The task is to find the biaxial strain in the (11-20) plane at which the volume per atom of Mg4Zn3O7 (R3m) reaches 8.917 Å³, within 0.030 Å³. This is determined by calculations with r2SCAN in VASP 6.6.1. Runs are limited to -4.5, -3, -1.5 and 0 %.

A first calculation at 0 % yields 9.471 Å³. Stretching a crystal usually gives it more volume, and the value so far is too high. The next run accordingly uses −3 % and yields 9.093 Å³. A linear estimate from the last two points puts the target near −4.4 %. The run at −4.5 %, the closest available setting, gives 8.918 Å³. The deviation from the target is within the tolerance, which ends the search.